Volume per atom of MgZn4O5 (Cm) as a function of share of Zn replaced by Cd

This search uses SevenNet-0 in SevenNet to find out at which share of Zn replaced by Cd the volume per atom of MgZn4O5 (Cm) comes to 13.08 Å³, within 0.20 Å³. Runs can be done only at 0, 25, 50, 75 and 100 %, and at no other settings.

The search opens with a run at 0 %. The result is 12.39 Å³. Run one used an extreme setting, and its value was too low. That leaves settings on one side only, and 50 % comes next, giving 14.05 Å³. Using a straight line through the two latest runs, the estimate is about 21 %. The nearest setting available is 25 %. Result: 13.19 Å³. That is within tolerance of the target, so the search stops here after three runs.